The elastic constant C33 across crystals of space group P3m1 and how to locate a target value

Among 15 crystals of space group P3m1, we look for an elastic constant C33 of 153.72 GPa, within 10.00 GPa. The elastic constant C33 of each candidate is calculated in turn, with SevenNet-0 in SevenNet 0.13.0. From earlier calculations we already know the volume per atom of every candidate. These values are collected in the following table.

```
candidate  volume per atom (Å³)
TiMoC                    12.834
Zn5PbSe6                 25.705
Cd3HgSeS3                27.332
Zn3BeS4                  18.861
HfWN                     13.663
ZrHfSnS6                 21.093
Al2GaP3                  20.860
Li6Tl5Cd                 21.398
Ge11Sn                   24.849
Al2GaBN4                  9.786
Cd2TeS                   31.114
Cd6TeSe5                 30.952
InBPN                    14.040
InAuPdSn                 21.980
LaLuY2O6                 14.229
```

Earlier results for crystals of space group P3m1 suggest a trend: a larger volume per atom usually comes with a lower elastic constant C33. The choice of candidates follows this trend.

The first candidate is Al2GaBN4, and its elastic constant C33 comes out as 452.80 GPa. That is too high, so we turn to a crystal with a larger volume per atom: Ge11Sn, with 24.849 Å³. It gives 74.72 GPa. The linear estimate gives a volume per atom of about 21.702 Å³. The nearest candidate left is InAuPdSn, whose volume per atom is 21.980 Å³, and its result is 132.50 GPa. From the last two results, a straight line suggests a volume per atom of roughly 20.926 Å³. Among the candidates still open, Al2GaP3 is closest with 20.860 Å³. It gives 128.91 GPa. With Al2GaP3, the result moved away from the target although the volume per atom pointed the other way. We take this into account and go on. We fell short, so next comes Zn3BeS4, whose volume per atom of 18.861 Å³ is smaller. Its result is 137.45 GPa. A straight line through the last two results puts the target at a volume per atom of about 15.053 Å³. Of the candidates left, LaLuY2O6 comes nearest, with 14.229 Å³, and it gives 152.85 GPa. So this crystal fits the target within the tolerance, and we stop here.